The goal is a band gap of 7.504 eV for SiO2 (P3_121), within 0.010 eV. We look for the biaxial strain in the (0001) plane that gives it. The runs use HSE06@PBE in GPAW 26.7.0. All structures had already been relaxed with PBEsol. The values here were calculated on those structures. The catch is that runs exist for -1.5, 0, +1.5 and +3 % and for nothing in between.

The search begins at -1.5 %, which gives 7.756 eV. With the extreme setting yielding an excessive value in the first run, the remaining candidates all lie on a single side. The subsequent calculation at +1.5 % returns 7.589 eV. Use the last two points for a linear estimate. That gives about +3.0 %. The available setting nearest to it is +3 %, with 7.498 eV. That result falls inside the tolerance. The search ends here, with three runs in total.